We want to find the thickness of a film with (10-10) faces at which CdSe (wurtzite) has a minimum direct gap of 2.518 eV, within 0.050 eV. The runs are done with GLLB-SC, using GPAW. The geometry of each crystal comes from an earlier relaxation with PBEsol. The calculations are limited to a fixed set of settings, namely 3.7, 7.4, 11.2 and 14.9 Å, and no values in between are available.

Starting at 14.9 Å, we find 2.076 eV. The first run used a setting at one end of the available range, and its value came out too low. Only settings on one side remain, so the next run uses 11.2 Å. It gives 2.260 eV.

The last step went the right way but not far enough, so we go on to 3.7 Å. This gives 3.104 eV. The target lies between the results at 3.7 Å and 11.2 Å, so we try 7.4 Å, which lies between them. It gives 2.518 eV. This is within the tolerance, and the search is complete after four runs.